**Choice of share of Se replaced by S for a set lattice parameter a of PbSe (single layer)**

The question is at which share of Se replaced by S the lattice parameter a of PbSe (single layer) reaches 4.28 Å, within 0.01 Å. Calculations with MACE-MPA-0 in MACE answer it. Each run must use one of the settings 0, 37.5, 50, 87.5 and 100 %.

The search starts at 100 %. The value there is 4.26 Å. The opening run used the extreme setting at one end. Its value lay below the target. The remaining candidates all lie on one side of it. Of these, 50 % comes next. It yields 4.34 Å. The last two runs define a straight line. It meets the target at about 87 %. At 87.5 %, the nearest setting, the value is 4.28 Å. This lies within the tolerance, and the search ends.